Screening crystals of space group P3m1 that contain nitrogen for a target minimum direct gap

One candidate at a time, PBEsol runs in GPAW 26.7.0 look for a crystal among 14 crystals of space group P3m1 that contain nitrogen with a minimum direct gap of 2.465 eV, within 0.080 eV. Structures come from an earlier relaxation with PBE. The mean atomic mass of each candidate is already known:

```
candidate   mean atomic mass (u)
Sc3AlIn2N6                 39.63
AlInBN3                    32.44
YGaN2                      46.66
ScAl2BN4                   20.72
Ga2InN3                    49.38
ScGaInN3                   45.25
ScGa2B3N6                  25.07
GaSbN2                     54.87
Y3Al2BN6                   34.63
Y2GaN3                     48.26
GaInN2                     53.14
AlInB2N4                   27.43
Y3Sc2InN6                  46.29
Al3InB2N6                  25.12
```

Among crystals of space group P3m1 that contain nitrogen, those whose mean atomic mass is higher have mostly shown a smaller minimum direct gap in earlier results. The search uses this as a guide.

1. First candidate: Y3Al2BN6, with a minimum direct gap of 1.892 eV.
2. To go up, the next choice is ScGa2B3N6, whose mean atomic mass of 25.07 u is lower. It gives 2.412 eV.

The result meets the target of 2.465 eV, which ends the search with this crystal.